Using PBEsol in GPAW, I looked for the biaxial strain in the (001) plane that brings the density of InP (zinc blende) to 4.727 g/cm³, to within 0.010 g/cm³. I should say that runs are possible at -3, -1.5, 0, +1.5 and +3 % and at nothing in between.

At 0 %, the first calculation gave 4.789 g/cm³. Up to now the value is too high. It is known that stretching a crystal usually lowers its density. Following that, the search moves on to +3 %, where the result is 4.675 g/cm³. Drawing a straight line through the last two results puts the target at roughly +1.6 %. The closest setting I could use was +1.5 %, and it gave 4.729 g/cm³. That meets the target within the tolerance, so there was no need to go further. In all, the search used three runs.